The effective hole mass of 13 crystals of three elements is computed candidate by candidate at the r2SCAN level in the unnamed code until a value of 0.528 mₑ within 0.070 mₑ is obtained. The following table lists the candidates together with their minimum direct gap, taken from earlier calculations.

```
candidate        minimum direct gap (eV)
Ti3GeO8 (C2/m)                     1.855
Mg6TeSe5 (P3m1)                    2.257
CaTiN2 (P3m1)                      2.338
SrZnO2 (Pnma)                      2.778
Al5Sb4As (R3m)                     0.830
Si5GeSn2 (Cmm2)                    0.401
Ca3SnSe4 (Pmmm)                    1.637
GaInS3 (R3c)                       0.991
Na6S5O (P31m)                      1.582
ZrSO (P4/nmm)                      1.189
NbAlO4 (Pbcn)                      3.311
SrSnO3 (P6_3mc)                    3.043
YAl4N5 (I4/mmm)                    1.157
```

In previous results for crystals of three elements, the minimum direct gap and the effective hole mass tend to rise together, so a larger minimum direct gap is taken to indicate a larger effective hole mass when candidates are selected.

The first candidate, SrSnO3, yields an effective hole mass of 2.015 mₑ. The value exceeds the target, so a candidate with a smaller minimum direct gap is chosen. For Na6S5O (1.582 eV), 2.903 mₑ is obtained. This result for Na6S5O runs counter to the rule of thumb, so the minimum direct gap cannot be the sole determining factor. The search continues with the remaining candidates. A smaller minimum direct gap is sought next because the value is too high, and Si5GeSn2, with a minimum direct gap of 0.401 eV, gives 0.159 mₑ. A straight line through the last two results places the target at a minimum direct gap of about 0.560 eV. Of the remaining candidates, Al5Sb4As (0.830 eV) lies closest and gives 0.219 mₑ. A larger minimum direct gap is sought next because the value is too low, and YAl4N5, with a minimum direct gap of 1.157 eV, gives 0.325 mₑ. The value falls short of the target, so a candidate with a larger minimum direct gap is chosen. For ZrSO (1.189 eV), 0.491 mₑ is obtained. This crystal is therefore the one sought, and the search was ended after six runs.